Which of 13 crystals that contain nickel has a density of states near the Fermi level of 1.15 states/eV per atom, within 0.03 states/eV per atom? The density of states near the Fermi level is calculated for one candidate at a time with PBEsol in GPAW. Previous calculations supply the following values of volume per atom:

```
candidate,volume per atom (Å³)
SrNi2O3 (Cmmm),12.691
NiCu2Pb (Heusler),14.247
NiRu2 (P-62m),12.459
NiGe (zinc blende),18.040
NiGe (CsCl type),12.581
NiS (zinc blende),15.347
CoNiRu2 (Cm),11.911
InNiSn (half-Heusler),19.189
YNi5 (P6/mmm),13.037
NiGe (NiAs type),13.622
Zr2CoNiSi4 (Pm),14.656
NiCu2Sb (Heusler),13.717
InNi2AuSb (P3m1),16.700
```

Within crystals that contain nickel, earlier results link a larger volume per atom to a lower density of states near the Fermi level in most cases. This points the search to the next candidate.

We begin with NiGe (NiAs type). Its density of states near the Fermi level comes out as 0.47 states/eV per atom. This is too low, so a crystal with a smaller volume per atom is next: CoNiRu2, with 11.911 Å³. It gives 1.30 states/eV per atom. A straight line through the last two results puts the target at a volume per atom of about 12.220 Å³. Of the remaining candidates, NiRu2 comes nearest, with 12.459 Å³, and it gives 1.15 states/eV per atom. With a value this close to the target of 1.15 states/eV per atom, this crystal is the answer, found after three runs.